At what pressure does the mean nearest-neighbour distance of MgGeO3 (C2/c) reach 1.8179 Å, within 0.0007 Å? We answer this with PBE calculations in GPAW. Only 0, 1.5, 3, 4.5 and 6 GPa can be used as settings for the runs.

At 4.5 GPa the result is 1.8194 Å. So far the result is too high, and pressure usually brings the atoms closer together. That points to 6 GPa, which gives 1.8161 Å. 1.8179 Å falls between the results for 4.5 GPa and 6 GPa, two adjacent settings, but neither result is within the tolerance, so no setting qualifies. The best is 4.5 GPa, with 1.8194 Å. A straight line between them meets the target at roughly 5.2 GPa.